The task was to find, by calculation with PBEsol in VASP, the strain along [001] under uniaxial stress at which SbO2 (C2/c) has a density of 6.64 g/cm³ within 0.01 g/cm³. Keep in mind that we can run it at -0.8, 0, +0.8 and +1.6 %, and at no other setting.

Starting at 0 %, the result was 6.67 g/cm³.

Up to now the value is too high. It is known that stretching a crystal usually lowers its density. Following that, the search moves on to +1.6 %, where the result is 6.59 g/cm³.

A straight line through the last two runs reaches the target at about +0.60 %. The nearest setting available is +0.8 %, which gave 6.63 g/cm³.

This result is close enough to 6.64 g/cm³, so no further runs are needed. The search took three runs in total.

I have collected all of these runs in the table below, kept in the order in which they were made.

```
strain (%),density (g/cm³)
0,6.67
1.6,6.59
0.8,6.63
```